# Selecting a crystal with a prescribed Young's modulus from crystals that contain nitrogen

Among 11 crystals that contain nitrogen, the aim is to find one whose Young's modulus equals 83.9 GPa to within 8.0 GPa. Candidates are calculated one after another with PET-OMat-S+D3(BJ) in UPET.

The table below lists the formation energy of every candidate, taken from earlier calculations.

```
candidate         formation energy (eV/atom)
Y2Sc2InN5 (C2/m)                     −1.5664
ScAlIn4N6 (Pm)                       −0.4103
Sn3N4 (I-43d)                         0.1430
YAlGa2N4 (Pm)                        −0.9872
YSc2InN4 (P2/m)                      −1.4804
In6As5N (P31m)                       −0.1018
YInN2 (R-3m)                         −0.9160
ScAlInN3 (C2/m)                      −1.0353
Ga2InN3 (P3m1)                       −0.3591
Mg2SiSnN4 (Ama2)                     −0.8414
Mg2ZnSi3N6 (Cm)                      −0.8917
```

Within crystals that contain nitrogen, earlier results link a higher formation energy to a smaller value of Young's modulus in most cases. The candidates are chosen accordingly.

The first candidate is ScAlIn4N6, with a Young's modulus of 255.2 GPa. Because the result is too high, Sn3N4 is calculated next. Its formation energy of 0.1430 eV/atom is higher, and it yields 81.6 GPa. This is the crystal that was looked for, and the search ends.